### Films with (0001) faces screened for a target work function

Which of 10 films with (0001) faces has a work function of 3.32 eV, within 0.04 eV? The work function is calculated for one candidate at a time, with PBEsol in VASP. The following table gives the mean nearest-neighbour distance of the candidates, as obtained in earlier calculations.

```
candidate        crystal structure                     film  mean nearest-neighbour distance (Å)
Mg(0001)                       hcp                   20.6 Å                               3.1643
VSi2(0001)                  P6_422                    4.2 Å                               2.4277
Ti3Pb(0001)               P6_3/mmc                    7.1 Å                               2.8480
La(0001)                         –  12 Å, La at the surface                               3.5272
Ti(0001)                    P6/mmm                   15.8 Å                               2.6661
LaAu3(0001)               P6_3/mmc                    9.4 Å                               2.9413
Ru3W(0001)                P6_3/mmc                    8.6 Å                               2.5541
Mg3Mn3Ir2(0001)                  –   8 Å, Mg at the surface                               2.4383
Ni3S2(0001)                    R32                    7.0 Å                               2.1872
Ag(0001)                  P6_3/mmc                    7.0 Å                               2.8483
```

For films with (0001) faces, earlier results indicate that a larger mean nearest-neighbour distance mostly goes with a smaller work function, and the choice of candidates is guided by this. The search opens with Ag(0001). Its work function is 4.73 eV. Too high. We move to a larger mean nearest-neighbour distance and take La(0001), whose mean nearest-neighbour distance is 3.5272 Å. The result is 3.32 eV. Since this is within the tolerance, this crystal is the one that was looked for.